Dependence of the band gap of SiPbO3 (cubic perovskite) on shear strain between [001] and [110]

For SiPbO3 (cubic perovskite), the shear strain between [001] and [110] is sought that gives a band gap of 2.825 eV to within 0.006 eV. Each setting is evaluated with HSE06 in VASP. For the relaxation of the structures, which was done first, PBEsol was used. Runs can be carried out at 0, +2.25, +4.5 and +6.75 %, and at no other settings.

For the first run, at +6.75 %, the value obtained is 2.708 eV.

Because the opening run at the extreme end of the range already produced a value below the target, the search could move in one direction only. At +2.25 % the result was 2.825 eV. In total two runs were needed, as this result falls within the tolerance.